Using r2SCAN+D3(BJ) in VASP 6.6.1, I looked for the pressure at which the volume per atom of Mg2CdSn5O8 (Pm) equals 15.6 Å³ to within 0.1 Å³. Only the following settings could be computed: 0, 2, 4 and 6 GPa.

At 6 GPa, the result is 15.1 Å³. So far the value was too low. It is well established that pressure lowers the volume per atom, so the next setting to try was 2 GPa, and it gave 16.1 Å³. Fitting a straight line to the last two runs points to about 4.0 GPa. The nearest setting, 4 GPa, gives 15.6 Å³. Since this is within the tolerance, there was no need for another run.

Here is the full record of those runs, in the order they were made.

```
pressure (GPa),volume per atom (Å³)
6,15.1
2,16.1
4,15.6
```